**Search for a target Grüneisen parameter among crystals that contain molybdenum**

Among 12 crystals that contain molybdenum, we searched for one with a Grüneisen parameter of 2.22 to within 0.03. Each candidate was calculated in turn with PET-OMAD-S as implemented in UPET.

Earlier calculations provide the shear modulus for every candidate. These values are given in the following table.

| candidate | shear modulus (GPa) |
|---|---|
| Mo3PC2 (R32) | 166 |
| Nb2MoB6 (R-3m) | 175 |
| AlRu2Mo (Heusler) | 88 |
| MoSb (WC type) | 74 |
| GaMo3 (Pm-3n) | 122 |
| NiRu2Mo (P-6m2) | 107 |
| TaMo3 (Cmmm) | 82 |
| VMo (Cmmm) | 62 |
| CaMoO4 (I4_1/a) | 35 |
| Mo3Si (Pm-3n) | 137 |
| CrMo3 (Fm-3m) | 88 |
| VMo3 (Fm-3m) | 83 |

In earlier results for crystals that contain molybdenum, crystals whose shear modulus is higher mostly have a larger Grüneisen parameter. We rely on this trend when selecting candidates.

The first calculation, for MoSb, gave 1.35. The value was too low. The next candidate, Nb2MoB6, has a higher shear modulus of 175 GPa, and it gave 2.24. It is therefore the crystal that was looked for. The search required two runs.